**Search over biaxial strain in the (100) plane for a target density of TiSnSe4 (P2/m)**

The biaxial strain in the (100) plane is sought at which the density of TiSnSe4 (P2/m) comes to 5.82 g/cm³, to within 0.01 g/cm³. Runs use PBE+D3(BJ) with GPAW. The entries for this crystal cover -3, -2, -1 and 0 % and no other settings.

A first calculation at 0 % yields 5.74 g/cm³.

The value so far is too low. Since stretching a crystal usually lowers its density, the next run uses −1 %, which gives 5.78 g/cm³.

A straight line through the last two runs reaches the target at about −2.0 %. The nearest available setting, −2 %, gives 5.82 g/cm³.

The run at −2 % gives 5.82 g/cm³, which meets the target of 5.82 g/cm³.